For CdS (wurtzite), the density depends on the biaxial strain in the (0001) plane. The search seeks a density of 4.725 g/cm³, within 0.008 g/cm³. The calculations use LAMMPS with Stillinger-Weber. Calculations are available only at -0.75, 0, +0.75 and +1.5 %.

The search starts at -0.75 %. This gives 4.886 g/cm³. The last result was too high. In general, stretching a crystal usually lowers its density. This led to 0 % as the next setting, with a result of 4.830 g/cm³. By a linear estimate, the target lies at about +1.41 %. The run is made at +1.5 %, the nearest possible setting. It yields 4.723 g/cm³. The value is within the tolerance of the target, so the search stopped.

The table below lists all runs described above, in the order in which they were made.

| strain (%) | density (g/cm³) |
|---|---|
| -0.75 | 4.886 |
| 0 | 4.830 |
| 1.5 | 4.723 |